Target: an effective hole mass of 1.245 mₑ, within 0.070 mₑ, from a pool of 12 crystals of three elements. Each run covers one candidate, using WC in GPAW. Known values of the band gap, taken from earlier calculations, are given for all candidates in the table.

```
candidate     structure  band gap (eV)
GaBN2              P3m1          2.986
Al2CO             I-42d          1.807
SnSiO4            P-4m2          1.460
LaScO3             P3m1          3.530
ScAlO3              R3c          4.742
YTaO4              Cmmm          2.688
Ca2MgTe3          P-3m1          1.520
RuTeSe           Pmn2_1          0.473
Al2SbAs           P-4m2          0.643
Ca2MgSe3          P-3m1          2.074
HgPbTe2          P6_3mc          0.356
ScPdP      half-Heusler          0.607
```

The choice is guided by earlier results for crystals of three elements: where the band gap is larger, the effective hole mass is mostly larger as well.

Starting from HgPbTe2, the calculated effective hole mass is 0.430 mₑ. With the result too low, we turn to Al2CO, which has a larger band gap (1.807 eV). Result: 1.287 mₑ. That matches the target of 1.245 mₑ, and the search among crystals stops here.